## Which strain along [001] under uniaxial stress gives GaInTl2Se4 (I-42m) the wanted band gap

Runs with PBE in VASP determine at which strain along [001] under uniaxial stress the band gap of GaInTl2Se4 (I-42m) equals 0.851 eV, within 0.008 eV. We can run calculations only at 0, +1.5, +3 and +4.5 %.

At 0 %, the first calculation yields 0.688 eV. An extreme setting gives the first value, and that value is too low. The search therefore continues on the one remaining side with +1.5 %, which returns 0.739 eV. A straight line through the last two runs reaches the target at about +4.8 %. The nearest available setting is +4.5 %, which gives 0.851 eV. The result matches the target of 0.851 eV within the tolerance, and the search stops after three runs.